# On the strain along [0001] under uniaxial stress required for a prescribed band gap of Al3GaS6 (R3)

Calculations with PBEsol in GPAW are used to find the strain along [0001] under uniaxial stress at which the band gap of Al3GaS6 (R3) is 1.80 eV, within 0.01 eV. Runs can be performed at 0, +0.75, +1.5 and +2.25 % and at no other settings.

Starting at 0 %, the calculation returns 1.84 eV. The search began at an extreme of the available settings. The value obtained there was too high, which leaves only settings on one side. Of these, +1.5 % is taken next and gives 1.76 eV. A straight line through the last two runs reaches the target at about +0.75 %. The nearest available setting, +0.75 %, gives 1.80 eV. Since this is within the tolerance, the search terminates here, having required three runs.